Mean nearest-neighbour distance of ScGaGe2S5 (P3m1) and the pressure required for a given value

Which pressure gives ScGaGe2S5 (P3m1) a mean nearest-neighbour distance of 2.508 Å, to a tolerance of 0.003 Å? Runs with rev-vdW-DF2 in VASP 6.6.1 settle the question. Results can be obtained at 0, 2, 4, 6 and 8 GPa and at no other setting.

A first run at 0 GPa gives 2.554 Å.
Given that pressure usually brings the atoms closer together, a value that is too high points towards 4 GPa. The run at that setting gives 2.517 Å.
The last step went the right way but not far enough, so the next run is at 6 GPa, further on. It gives 2.502 Å.
Between the adjacent settings 4 GPa and 6 GPa the result passes through the target of 2.508 Å, but neither value is within the tolerance. The best available is 6 GPa, at 2.502 Å. By linear interpolation the target would be reached at about 5.2 GPa.